Using MACE 0.3.16 with MACE-MPA-0, we search for the pressure that brings the lattice parameter c of RuB4 (Pnnm) to 2.9567 Å within 0.0020 Å. Calculations are available only at 0, 2, 4, 6 and 8 GPa.

The first run, at 0 GPa, gives 2.9740 Å. The value obtained so far is too high. It is known that pressure usually shortens the lattice parameters, so the search moves to 4 GPa and obtains 2.9563 Å. This lies within the tolerance, and the search ends after two runs. Between the runs, the exact value of 2.9567 Å corresponds to about 3.91 GPa.